The goal is a crystal with a Grüneisen parameter of 1.129, within 0.060. The candidates are 15 crystals of space group P3m1. We compute them one after another with PBEsol in Quantum ESPRESSO. Earlier calculations give the Debye temperature of each candidate, as listed below.

```
candidate  elastic Debye temperature (K)
ScAlInN3                             700
ZnCdSeS                              239
BaAlGeH                              346
Mg2HgS3                              238
YScInN3                              573
MgZn2Se3                             254
CdHgSeS                              169
ZnBeCdTe3                            215
In2AsP                               259
YScGaN3                              547
ZnHgS2                               225
MgZnSe2                              245
BaAlSiH                              389
ScAlN2                               621
InBPN                                532
```

The choice of candidates follows a trend in earlier results for crystals of space group P3m1. There, a higher Debye temperature mostly comes with a larger Grüneisen parameter.

The search begins with YScGaN3. Its Grüneisen parameter is 2.181. This exceeds the target. The next candidate has a lower Debye temperature. We choose ZnCdSeS, with 239 K, which yields 0.627. A straight line through the last two results puts the target at a Debye temperature of about 338 K. Among the remaining candidates, BaAlGeH comes nearest, at 346 K. It gives 1.188. The search is complete after three runs, as this crystal meets the target within the tolerance.